Among 12 crystals that contain vanadium, the aim is a bulk modulus of 140 GPa (tolerance 5 GPa). Candidates are calculated one by one using PET-MAD-S 1.6 in UPET 0.3.1.

The candidates and their mean nearest-neighbour distance, as obtained in earlier calculations, are:

| candidate | structure | mean nearest-neighbour distance (Å) |
|---|---|---|
| Ti2V2Si3Ge | Pm | 2.4543 |
| VZn6Mo | P4/mmm | 2.6704 |
| HfVRe | Imma | 2.7354 |
| Ta2V3CN4 | Cm | 2.0909 |
| V2W2Si5Ge3 | Pm | 2.5595 |
| VPdPt | Pmmn | 2.6547 |
| Ti2VC3 | I4/mmm | 2.1118 |
| HfTiVN3 | P3m1 | 2.1316 |
| Ti2VCN2 | P3m1 | 2.0860 |
| Nb2VSn | Ama2 | 2.6623 |
| TiVSi2 | Cmmm | 2.5221 |
| VGaSb4S10 | Cm | 2.3552 |

Among crystals that contain vanadium, previous calculations indicate that those with a larger mean nearest-neighbour distance tend to have a lower bulk modulus. The search uses this trend.

The first candidate is HfTiVN3, with a bulk modulus of 243 GPa.

The value is too high. Next comes TiVSi2, with a larger mean nearest-neighbour distance of 2.5221 Å, giving 146 GPa.

Linear estimation gives a mean nearest-neighbour distance of about 2.5463 Å for the target. Among the candidates left, V2W2Si5Ge3 lies nearest at 2.5595 Å, and its result is 178 GPa.

Against expectation, the value for V2W2Si5Ge3 moved away from the target, showing that mean nearest-neighbour distance is not all that counts. Since the value lies above the target, we choose VZn6Mo, a crystal with a larger mean nearest-neighbour distance (2.6704 Å). It returns 134 GPa.

Drawing a straight line through the last two results suggests a mean nearest-neighbour distance near 2.6553 Å. The nearest remaining candidate is VPdPt (2.6547 Å), giving 203 GPa.

Too high: the next candidate needs a larger mean nearest-neighbour distance. Nb2VSn, at 2.6623 Å, yields 141 GPa.

After six runs, this crystal is identified as the one sought.